Step by step: choosing the biaxial strain in the (010) plane for a wanted volume per atom in In4Ag5Sn (Cm)

Our goal was a volume per atom of 22.09 Å³, within 0.03 Å³, for In4Ag5Sn (Cm). The question was which biaxial strain in the (010) plane gave this, and we found out by calculation with r2SCAN in VASP. We could only run calculations at -2, -1, 0, +1 and +2 %, so we limited the search to these settings.

As a starting point we chose 0 %. The result was 21.59 Å³. At this point the value was too low. We knew that stretching a crystal usually gives it more volume, so we chose +2 % as the next setting, on the side that this pointed to. It gave 22.08 Å³. That result fell within the tolerance of the target, and we ended the search after two runs.